Which of 15 crystals that contain hafnium has a maximum zone-centre phonon frequency without LO shift of 389.12 cm⁻¹, within 20.00 cm⁻¹? Candidates are calculated one by one with MACE-MPA-0 in MACE 0.3.16. Candidates and their mean nearest-neighbour distance, from earlier calculations:

| candidate | mean nearest-neighbour distance (Å) |
|---|---|
| Hf3NbN2 (Amm2) | 2.2059 |
| HfCoSi2Ge2 (R3m) | 2.4032 |
| HfSi4Ge2C3 (P3m1) | 2.0965 |
| ZrHf5C2N4 (P-3m1) | 2.2692 |
| HfNbGe2O6 (P4/mmm) | 2.1459 |
| HfGeN2O (I4mm) | 1.9082 |
| Hf3TiB4 (Cmmm) | 2.3624 |
| Hf2Ti3CrN6 (P-6) | 2.0257 |
| ZrHfPtP (P2_1/m) | 2.6028 |
| SrZrHfPbO6 (I-4) | 2.2061 |
| Hf3TiC3N (R3m) | 2.2515 |
| HfVSn2S8 (C2/m) | 2.4761 |
| HfCoSiGe (Pm) | 2.4015 |
| HfSi2GeO8 (Pm) | 1.8466 |
| Hf4Cr2BN (P-3m1) | 2.4290 |

In earlier results on crystals that contain hafnium, mean nearest-neighbour distances and maximum zone-centre phonon frequencies without LO shift mostly move in opposite directions: a larger mean nearest-neighbour distance, a lower maximum zone-centre phonon frequency without LO shift. That guides the choice.

1. To begin, Hf3NbN2 was calculated. It gives 532.06 cm⁻¹.
2. To bring the value down, the next candidate has a larger mean nearest-neighbour distance: Hf3TiB4 (2.3624 Å). It returns 501.30 cm⁻¹.
3. Above target, so HfVSn2S8 is chosen for its larger mean nearest-neighbour distance of 2.4761 Å. It yields 322.64 cm⁻¹.
4. Linear estimate from the last two results: a mean nearest-neighbour distance near 2.4338 Å. Of the remaining candidates, Hf4Cr2BN, at 2.4290 Å, comes nearest. Result: 391.27 cm⁻¹.

Done in four runs: this crystal is the one that was looked for.